For SrS (rock salt), the aim is to find the share of S replaced by Se at which the lattice parameter a comes to 6.06 Å within 0.01 Å. Calculations with PBE, carried out in VASP, settle the matter. Runs are possible at no settings other than 0, 25, 50, 75 and 100 %, so the question can be answered only to within the spacing of this set.

We begin at 50 %, where the calculation gives 6.19 Å. Being too high, this calls for a change of setting, but its direction cannot be told from one run. A second run at 25 % gives 6.12 Å. On a linear estimate based on the last two runs the target lies at roughly 4 %. Of the settings available, 0 % comes closest, and there the result is 6.06 Å. That is close enough to 6.06 Å, so no further run is needed.